The question addressed here is which of 8 crystals that contain tin has an effective electron mass of 0.14 mₑ, within 0.01 mₑ. The effective electron mass is calculated with r2SCAN in VASP 6.6.1 for one candidate at a time.

The band gap of each candidate, known from earlier calculations, is listed in the following table.

```
candidate,structure,band gap (eV)
Si22SnC,Amm2,0.530
RbKSn2O3,R-3m,1.391
GeSnO4,P2_1/c,1.848
ZrSnPb2O6,Pm,3.026
CsRbSnI5Br,Imm2,0.518
Si2SnPbO8,Pm,1.356
GeSn3Se4,Imma,0.566
BaSnF6,R-3,6.277
```

For crystals that contain tin, earlier results indicate that a larger band gap mostly comes with a larger effective electron mass. This relation is used to direct the search. The first crystal calculated is GeSnO4, which gives 0.23 mₑ. With the value too high, the next choice is GeSn3Se4, which has a smaller band gap of 0.566 eV and gives 0.14 mₑ. The search therefore ends with this crystal, which matches the target of 0.14 mₑ after two runs.